Finding the biaxial strain in the (001) plane that gives Ge3SnTe4 (Pm) a chosen volume per atom

For Ge3SnTe4 (Pm) we are looking for the biaxial strain in the (001) plane that gives a volume per atom of 28.05 Å³, with a tolerance of 0.07 Å³. The calculations use rev-vdW-DF2 in VASP. Keep in mind that runs are possible only at -3, -2, -1 and 0 %, and at no other setting.

At −3 %, our first calculation comes out at 27.55 Å³. Here the physics tells us where to go: stretching a crystal usually gives it more volume. Our value is too low, so we step to −2 % and get 28.04 Å³. That falls within the tolerance, so we are done.